**Searching crystals that contain iodine for a given maximum zone-centre phonon frequency without LO shift**

Among 13 crystals that contain iodine, which one has a maximum zone-centre phonon frequency without LO shift of 322 cm⁻¹ to within 9 cm⁻¹? I find out by calculating candidates one by one with LDA, in CP2K 2026.2. The following table collects the mean nearest-neighbour distances of the candidates, taken from earlier calculations.

```
candidate,structure,mean nearest-neighbour distance (Å)
Ca3AsI3,Pm-3m,3.04
AgSbI4,P3m1,3.02
ScAgI4,P2/m,2.86
In2IBr,Amm2,3.06
CdPbI4,P3m1,3.07
CdPbI4,R-3m,3.07
Tl3I2Br,P4/mmm,3.46
LaSc2S4I,P4/mmm,2.56
PTeI,P3m1,2.77
AgBiSbI,R3m,2.94
HgPbI4,R-3m,3.08
GaCuI4,C2/m,2.77
Cd2PI,R3m,2.58
```

For crystals that contain iodine, earlier results show that a lower maximum zone-centre phonon frequency without LO shift mostly comes with a larger mean nearest-neighbour distance. This guides my choice among the candidates. I start with AgSbI4 and obtain 168 cm⁻¹. Since the result lies below the target, I choose a candidate with a smaller mean nearest-neighbour distance. It is LaSc2S4I (2.56 Å), and the result is 331 cm⁻¹. With 331 cm⁻¹, LaSc2S4I meets the target of 322 cm⁻¹. The search took two runs.